We search for the biaxial strain in the (0001) plane that brings the strain normal to the plane of ZnSnN2 (R3m) to -1.20 %, with a tolerance of 0.10 %. Each run uses PBEsol in VASP. Only the settings -2, -1, +1 and +2 % are available for runs.

At -1 %, the first calculation yields 0.64 %. So far the result is too high. We know that a crystal that is stretched in a plane usually gets thinner across it. This points to +1 % as the next setting, which gives -0.62 %. A straight line through the last two points hits the target at about +1.9 %. At +2 %, the closest available, we obtain -1.22 %. The value is close enough to the target, so the search ends after three runs.